### Tuning the minimum direct gap of RbH (rock salt) by thickness of a film with (110) faces

This section determines the thickness of a film with (110) faces at which the minimum direct gap of RbH (rock salt) reaches 2.49 eV, within 0.01 eV, using PBEsol calculations in ABINIT 10.8.3. Calculations are available only at the settings 4.2, 8.4, 12.6 and 16.8 Å.

At 8.4 Å, the initial run gives 2.62 eV.

As the value exceeds the target and the direction of change is not yet known, a further run at 12.6 Å is made. It yields 2.58 eV.

The direction was correct but the change too small. A run further on, at 16.8 Å, yields 2.49 eV.

This is within the tolerance, and the search ends after three runs.